The aim is to identify which of 8 crystals of space group Ima2 that contain selenium has a density of 5.698 g/cm³ within 0.050 g/cm³. Candidates are calculated one after another with r2SCAN in the unnamed code. The following table gives the known mean atomic mass of every candidate.

```
candidate  mean atomic mass (u)
GaInTeSe                     98
ZnCd3SeS3                    72
InSbTeSe                    111
InCuSe2                      84
YInTeSe                     103
InTlTeSe                    131
Tl2SeS                      130
PbSeS                       106
```

Candidates are selected using a trend found in earlier results for crystals of space group Ima2 that contain selenium: those with a higher mean atomic mass mostly have a higher density.

The calculation of Tl2SeS is carried out first and gives 7.673 g/cm³. This result is above the target, so a crystal with a lower mean atomic mass is taken next: InCuSe2, whose mean atomic mass is 84 u. It gives 5.684 g/cm³. This is within the tolerance around the target of 5.698 g/cm³, so this crystal is the one sought. The search is ended after two runs.